Which of the crystals that contain magnesium has the wanted formation energy

The target was a formation energy of -0.9141 eV/atom, within 0.0700 eV/atom, and the candidates were 11 crystals that contain magnesium. I calculated them one at a time with PBEsol in VASP.

I already had the mean atomic mass for all candidates:

```
candidate   structure  mean atomic mass (u)
K2MgTiO4         Pmm2                  26.8
MgCrO2           R-3m                  27.1
Li2MgC2O6         R-3                  14.4
CsKMgTe2        P-4m2                  90.3
Mg4HfN4         P-43m                  36.9
MgBeHgS3         P3m1                  55.0
CaMg2Sb2        P-3m1                  66.4
MgZnHgTe3      C222_1                 112.2
MgSc2O4           R3m                  25.5
Mg5Zn3Se8         R3m                  59.3
Mg2SiSnAs4        I-4                  61.9
```

Earlier results for crystals that contain magnesium showed that those with a higher mean atomic mass mostly had a higher formation energy, so I used that to guide the choice.

1. The first candidate was Li2MgC2O6, and its formation energy came out as -2.0350 eV/atom.
2. The result fell short, so the next pick was MgBeHgS3, which has a higher mean atomic mass (55.0 u). That gave -0.7763 eV/atom.
3. That was too high, so I took a crystal with a lower mean atomic mass next: Mg4HfN4, with a mean atomic mass of 36.9 u. It gave -0.8451 eV/atom.

With this crystal inside the tolerance, the search was complete after three runs.